Runs with PBEsol in VASP determine the biaxial strain in the (001) plane at which Sr2HfTiO6 (Pmm2) has a minimum direct gap of 2.728 eV, within 0.040 eV. Runs are possible at -3, -1.5, 0, +1.5 and +3 % only.

A first run at -1.5 % returns 3.040 eV.

Too high so far. Since one run cannot show the direction, the search tries 0 % next, which gives 2.741 eV. This lies within the tolerance, so the search stops here.